### Selecting one of the crystals that contain lanthanum by mean nearest-neighbour distance

Using MACE with MACE-MPA-0+D3(BJ), the mean nearest-neighbour distance is calculated for candidates from 12 crystals that contain lanthanum, one at a time, until one reaches 2.16 Å within 0.01 Å. The mean atomic mass is already known for every candidate and is listed below.

```
candidate	structure	mean atomic mass (u)
LaZrNO2	I2_12_12_1	55.23
LaIn2BiO6	P-3m1	67.35
KLaAu4O8	I-4	78.13
LaY3I4O4	I4mm	81.44
La2SeO6	C2/c	50.31
LaMgScO4	I4mm	38.88
Ba2LaTaO6	C2/m	69.05
LaYTaNbO8	C2	52.47
BaLaGaO4	I4mm	58.57
LaScAl2O6	R3	33.38
LaAlO3	cubic perovskite	42.78
NaLaAu4O8	I-4	76.98
```

In earlier work on crystals that contain lanthanum, those with a higher mean atomic mass were mostly found to have a larger mean nearest-neighbour distance. Candidates are picked with this in mind.

1. LaIn2BiO6 is taken first, and its mean nearest-neighbour distance is 2.18 Å.
2. With the value above the target, a candidate with a lower mean atomic mass is needed, and BaLaGaO4 (58.57 u) gives 2.16 Å.

The result is within tolerance of the target, which identifies this as the crystal sought.